Adjustment of the strain normal to the plane of GaInBr2Cl2 (C2/m) by biaxial strain in the (100) plane

The aim is to determine the biaxial strain in the (100) plane for which GaInBr2Cl2 (C2/m) attains a strain normal to the plane of −0.95 %, within a tolerance of 0.20 %. The calculations are carried out in Quantum ESPRESSO with rev-vdW-DF2. Calculations are available only at the following settings: -2, -1, +1 and +2 %.

At −1 %, the initial calculation yields 1.03 %.

So far the result is too high. It is known that a crystal that is stretched in a plane usually gets thinner across it. The search therefore moves to +1 %, which yields −1.08 %.

With this result inside the tolerance, the search is complete after two runs.